Using biaxial strain in the (001) plane to adjust the mean nearest-neighbour distance of Sr2HfRuO6 (I4/m)

Calculations with MACE-MPA-0 in MACE are used to answer one question: at which biaxial strain in the (001) plane does Sr2HfRuO6 (I4/m) reach a mean nearest-neighbour distance of 2.1547 Å, within 0.0009 Å? Runs can only be made at -1, 0, +1 and +2 %.

We start at 0 %. The result is 2.1459 Å. Here the result is too low. Since stretching a crystal usually moves its atoms apart, we can tell where to look rather than guess. The next run uses +1 %, and it yields 2.1504 Å.

Drawing a straight line through the last two results, we expect the target near +2.0 %. We run at +2 %, the closest setting available, and obtain 2.1553 Å. That is close enough to 2.1547 Å, and we can stop here.

The table below lists every run described above, in the order in which it was made.

<table>
<tr><th>strain (%)</th><th>mean nearest-neighbour distance (Å)</th></tr>
<tr><td>0</td><td>2.1459</td></tr>
<tr><td>1</td><td>2.1504</td></tr>
<tr><td>2</td><td>2.1553</td></tr>
</table>